Which of the films that contain oxygen has the electron affinity we want?

Which of 12 films that contain oxygen has an electron affinity of 3.363 eV, within 0.100 eV? Calculations with r2SCAN+rVV10 in VASP, one candidate at a time, can find out. The atoms sit where a prior relaxation with r2SCAN placed them.

Earlier calculations already give the band gap of each candidate, as the table shows.

| candidate | crystal structure | film | band gap (eV) |
|---|---|---|---|
| MgSiO3(001) | C2/c | 7.4 Å | 3.8 |
| HfMoN2O2(001) | C2/m | 13.0 Å | 1.5 |
| Ga2O3(0001) | R-3c | 6.7 Å | 3.7 |
| Bi2SeO2(101) | I4/mmm | 3.7 Å | 1.9 |
| Ta2O5(010) | Pmmn | 19.5 Å | 1.4 |
| MoO2(001) | Fd-3m | 8.1 Å | 0.2 |
| Bi2O3(100) | P2_1/c | 10.8 Å | 2.8 |
| ZrSiO4(110) | I4_1/amd | 9.4 Å | 4.7 |
| LaVO4(110) | I4_1/amd | 10.5 Å | 3.2 |
| Sc2HfGeO7(010) | Cm | 8.8 Å | 4.4 |
| ZrGeO4(010) | Cmmm | 6.7 Å | 2.3 |
| TiGeO4(010) | Cmmm | 6.4 Å | 2.2 |

Guided by earlier results for films that contain oxygen, the search relies on the finding that those with a larger band gap mostly show a smaller electron affinity. First up is MoO2(001), with a result of 4.160 eV. Since the value is above the target, Ta2O5(010) follows, its band gap of 1.4 eV being larger. It returns 4.426 eV. Here Ta2O5(010) goes the wrong way, which shows that band gap is not the whole story. The search continues. Since the value is above the target, TiGeO4(010) follows, its band gap of 2.2 eV being larger. It returns 6.057 eV. Against expectation, TiGeO4(010) lands further from the target. Clearly band gap alone does not decide the outcome, and the search continues. Since the value is above the target, ZrSiO4(110) follows, its band gap of 4.7 eV being larger. It returns 3.445 eV. That matches the target of 3.363 eV, so this crystal is the one sought.